This search looks for the pressure at which Ba2SrZr2SnO9 (P3m1) has a volume per atom of 14.198 Å³, within 0.060 Å³. Each run uses PET-OMat-S+D3(BJ) in UPET 0.3.1. Runs are available only at 0, 4, 8, 12 and 16 GPa.

Starting at 12 GPa, the calculation gives 13.569 Å³.
The last result was too low. The next setting was chosen on the side indicated by a known effect. That effect is that pressure lowers the volume per atom. With 8 GPa, the value is 13.851 Å³.
A straight line through the last two runs reaches the target at about 3.1 GPa. The nearest available setting is 4 GPa. It gives 14.163 Å³.
The search finished after three runs. The last result is within the tolerance.